Which of the 14 crystals that contain bismuth has a minimum direct gap of 4.3 eV, to within 0.1 eV? The minimum direct gap is calculated for one candidate at a time with PBE in the unnamed code.

For reference, the table below lists the volume per atom of every candidate, taken from earlier calculations.

```
candidate         volume per atom (Å³)
Ca2NbBiO6 (Amm2)                21.770
KHf2BiO6 (Fm-3m)                14.213
KBiO2 (R-3m)                    17.988
Ba2TaBiO6 (R-3)                 16.121
Au2BiSbS4 (Cc)                  33.980
B3BiO6 (C2)                     12.417
K4ZnBiAs (R3m)                  41.810
LuScAlBiO6 (R3)                 12.488
LaScAlBiO6 (R3)                 13.577
Y2Ni2BiSb (R3m)                 22.131
MgSnBi2O6 (Cm)                  14.460
ScBiO3 (R-3c)                   13.420
KZr2BiO6 (C2/m)                 18.724
LiBiTe2 (R-3m)                  30.002
```

The search draws on a trend seen in earlier results for crystals that contain bismuth, where a larger volume per atom mostly comes with a smaller minimum direct gap.

1. The calculation for LuScAlBiO6, the first candidate, yields a minimum direct gap of 2.7 eV.
2. The result lies below the target. We therefore move to a smaller volume per atom and try B3BiO6 (12.417 Å³), which gives 4.3 eV.

The value is close enough to 4.3 eV, so this is the crystal required.